At which biaxial strain in the (110) plane does the mean nearest-neighbour distance of Si (diamond) reach 2.3532 Å, within 0.0020 Å? This was determined with PBE calculations in ABINIT. Only the settings -1.6, -0.8, 0, +0.8 and +1.6 % were accessible in the calculations.

The search begins at 0 %, where the result is 2.3682 Å. Because stretching a crystal usually moves its atoms apart, a result that is too high points to −0.8 % as the next setting. That run gives 2.3542 Å. This lies within the tolerance, so the search ends here.